Which of 13 films that contain bismuth has a minimum direct gap of 1.119 eV within 0.090 eV? Minimum direct gap is calculated one candidate at a time with PBEsol in VASP.

Known mean nearest-neighbour distances of the candidates, taken from earlier calculations, are listed below.

```
candidate          crystal structure    film  mean nearest-neighbour distance (Å)
BaAgBi(11-20)               P6_3/mmc   9.8 Å                                 2.99
Bi3SbTe5Se(010)                   Cm   6.5 Å                                 2.84
Bi2SO2(100)                   I4/mmm   7.6 Å                                 2.29
Y2Ni2BiSb(11-20)                 R3m   4.5 Å                                 2.53
Al2BiAs(11-20)                  P3m1   8.5 Å                                 2.52
CdSnBiSb(11-20)                  R3m   4.7 Å                                 2.77
NaBiSe2(11-20)                   R3m   7.4 Å                                 2.67
Al3GaBiAs3(11-20)                R3m   4.1 Å                                 2.44
Bi2O3(100)                    P2_1/c  10.8 Å                                 2.17
BiAs(11-20)                      R3m  16.7 Å                                 2.77
Bi2Sb2Te3S3(010)                  Cm   8.3 Å                                 2.62
Li9BiSb2(001)                   Immm   6.9 Å                                 2.72
BiPO4(001)                      Cmcm   3.6 Å                                 1.66
```

The search is guided by earlier results for films that contain bismuth: where the mean nearest-neighbour distance is larger, the minimum direct gap is mostly smaller. First candidate: Y2Ni2BiSb(11-20), 0.322 eV. Since the result falls short, the next pick has a smaller mean nearest-neighbour distance: Bi2O3(100) at 2.17 Å, yielding 2.552 eV. A straight line through the last two results gives a mean nearest-neighbour distance of about 2.40 Å. The nearest candidate left, Al3GaBiAs3(11-20) with 2.44 Å, gives 1.714 eV. Above the target, so a larger mean nearest-neighbour distance is tried next. Al2BiAs(11-20), at 2.52 Å, gives 1.081 eV. Match found after four runs: this crystal meets 1.119 eV within tolerance.